Cr2B (I4/mcm): reaching a target lattice parameter a by varying the share of B replaced by C

The aim is a lattice parameter a of 4.87 Å for Cr2B (I4/mcm), within 0.01 Å, by changing the share of B replaced by C. Each setting was calculated with SevenNet-l3i5, using SevenNet. Keep in mind that we can only run the calculations at 0, 25, 50, 75 and 100 %, so the answer has to be one of those settings.

Starting at 50 %, the value is 4.99 Å. That lies above the target, and from one run there is no way to know the right direction. So I checked 100 %, and it gives 4.87 Å. This result is within the tolerance, which ends the search.